Search for GaAs (wurtzite): at what strain along [0001] under uniaxial stress is the volume per atom equal to 22.948 Å³, within 0.010 Å³? Each run is a MACE-MPA-0+D3(BJ) calculation in MACE. Runs are available only at -0.75, 0, +0.75 and +1.5 %.

At +0.75 %, the first run gives 23.038 Å³. The value is too high, and stretching a crystal usually gives it more volume. So 0 % comes next. It gives 22.943 Å³. That is close enough to 22.948 Å³. Search done after two runs.